### Which of the point defects in crystals that contain nickel has the wanted change in volume per atom

A change in volume per atom of 0.6 %, within 0.1 %, is sought among 13 point defects in crystals that contain nickel. The change in volume per atom of each candidate is obtained separately from an EAM calculation in LAMMPS 22 Jul 2025.

Earlier calculations have already provided the distance to the site's neighbours of every candidate, summarised in the table that follows.

```
candidate  crystal structure                                            defect  mean distance to neighbours (Å)
FeNi2Pt                 Cmmm                                            25% Pd                            2.582
CoNiCu                  P3m1                                          11.1% Fe                            2.513
Fe7Co4Ni3             P4/mmm                                          7.14% Cu                            2.640
Co2NiAg                 P3m1                                            25% Cu                            2.589
FeNi                  P4/mmm                        Cu-doped, cell of 32 atoms                            2.538
Fe3Ni8Pt                Pmmm                                          12.5% Co                            2.505
Fe5Ni4Pt                Pmmm                                          12.5% Co                            2.530
Fe3Co2Ni              P4/mmm   16.7% Cu, −3% biaxial strain in the (001) plane                            2.471
FeNi5Pt2              P4/mmm                                             5% Pd                            2.597
Ni2Pt                  P-3m1  5.56% Ag, −3% biaxial strain in the (0001) plane                            2.608
Ta2Ni                 I4/mcm                        Co-doped, cell of 24 atoms                            2.596
Al4NiPt                 I422                                            25% Ag                            2.750
FeCoNiPd                Pmmm                                            25% Ag                            2.665
```

Earlier results for point defects in crystals that contain nickel show that those with a larger distance to the site's neighbours mostly have a larger change in volume per atom, and this guides the choice of candidates.

The first candidate is FeNi5Pt2 with 5% Pd, with a calculated change in volume per atom of 1.4 %.

The value is too high, which points to a smaller distance to the site's neighbours. The next choice, FeNi2Pt with 25% Pd at 2.582 Å, yields 6.4 %.

Contrary to the rule of thumb, FeNi2Pt with 25% Pd took the result further from the target, which shows that the distance to the site's neighbours does not decide the matter alone. The search goes on. As the result is too high, the search moves to a smaller distance to the site's neighbours and takes Fe3Co2Ni with 16.7% Cu (2.471 Å), which comes out at 0.7 %.

The answer is therefore Fe3Co2Ni with 16.7% Cu, with 0.7 %, found in three runs.